## The pressure at which InCuSe2 (I-42d) reaches a target mean nearest-neighbour distance

Which pressure gives InCuSe2 (I-42d) a mean nearest-neighbour distance of 2.4771 Å, within 0.0030 Å? We address this with SevenNet-l3i5 calculations in SevenNet. Calculations are available only at 0, 0.5, 1 and 2 GPa.

At 0.5 GPa, the first calculation yields 2.4897 Å. The current result is too high. It is known that pressure usually brings the atoms closer together. This points to 1 GPa, which yields 2.4824 Å. The change moved toward the target but fell short. The next run goes further, to 2 GPa. This yields 2.4688 Å. The closest result, 2.4824 Å, comes from 1 GPa. It still lies outside the tolerance. The target of 2.4771 Å lies between the results of the neighbouring settings 1 GPa and 2 GPa. A linear interpolation between them gives about 1.39 GPa. No setting therefore satisfies the target.

All runs are listed below in the order in which they were made.

| pressure (GPa) | mean nearest-neighbour distance (Å) |
|---|---|
| 0.5 | 2.4897 |
| 1 | 2.4824 |
| 2 | 2.4688 |